Question for this entry: at which pressure does the volume per atom of Li2TaNbO6 (R3) come to 10.503 Å³ (within 0.030 Å³)? I answer it with MACE-MPA-0+D3(BJ) runs in MACE. I can only run the calculations at 0, 2, 4, 6 and 8 GPa.

I started at 4 GPa and got 10.332 Å³. The current value is too low, and pressure lowers the volume per atom. That points me to 2 GPa, which came out at 10.484 Å³. This is within tolerance, so the search ends after two runs.